PBE calculations in CP2K are used to find the share of Se replaced by S that gives ZrSe2 (single layer) an ionisation energy of 6.34 eV. A result within 0.05 eV counts as a match. The geometries used here come from an earlier relaxation with PBEsol. The choice of setting is limited to 0, 33.3, 66.7, 83.3 and 100 %.

The first run, at 33.3 %, gives 5.90 eV. This falls short of the target. To learn which way the value moves, the next run is at 83.3 %. The result is 6.37 eV. This lies close enough to the target of 6.34 eV. The search stops after two runs. Interpolation between the runs puts an exact value of 6.34 eV at about 80.1 %.